**Step by step: screening germanium-doped crystals that contain nitrogen for their maximum gap near the Fermi level**

The task is to pick, from 10 germanium-doped crystals that contain nitrogen, the one whose maximum gap near the Fermi level is 3.65 eV within 0.10 eV. We work through the candidates one by one, using PBE in the unnamed plane-wave code.

The table below lists the distance to the site's neighbours of each candidate, taken from earlier calculations.

<table>
<tr><th>candidate</th><th>crystal structure</th><th>defect</th><th>mean distance to neighbours (Å)</th></tr>
<tr><td>AlN</td><td>zinc blende</td><td>Ge-doped, cell of 54 atoms</td><td>1.90</td></tr>
<tr><td>Al3GaIn2N6</td><td>P3m1</td><td>Ge-doped, cell of 36 atoms</td><td>2.44</td></tr>
<tr><td>GaAlN2</td><td>P3m1</td><td>Ge-doped, cell of 32 atoms</td><td>1.99</td></tr>
<tr><td>InAlN2</td><td>P3m1</td><td>Ge-doped, +1.5% biaxial strain in the (0001) plane, cell of 36 atoms</td><td>1.92</td></tr>
<tr><td>Si2N2O</td><td>Cmc2_1</td><td>Ge-doped, cell of 40 atoms</td><td>2.24</td></tr>
<tr><td>Y2ScInN4</td><td>I-4m2</td><td>Ge-doped, cell of 32 atoms</td><td>2.36</td></tr>
<tr><td>ScAlN2</td><td>P3m1</td><td>Ge-doped, cell of 36 atoms</td><td>2.46</td></tr>
<tr><td>Al3BN4</td><td>Cmc2_1</td><td>Ge-doped, cell of 64 atoms</td><td>1.89</td></tr>
<tr><td>Al3Ga5N8</td><td>P3m1</td><td>Ge-doped, cell of 48 atoms</td><td>1.92</td></tr>
<tr><td>Sc3InN4</td><td>C2/m</td><td>Ge-doped, cell of 32 atoms</td><td>2.16</td></tr>
</table>

Among germanium-doped crystals that contain nitrogen, earlier results show that the maximum gap near the Fermi level is mostly smaller when the distance to the site's neighbours is larger. This guides our choice of candidate.

1. The first candidate is Ge-doped GaAlN2, and its maximum gap near the Fermi level comes out as 2.11 eV.
2. Since the value falls short, we look for a smaller distance to the site's neighbours. Ge-doped Al3BN4 has 1.89 Å, and its result is 3.59 eV.

This crystal matches the target closely enough, and the search is complete.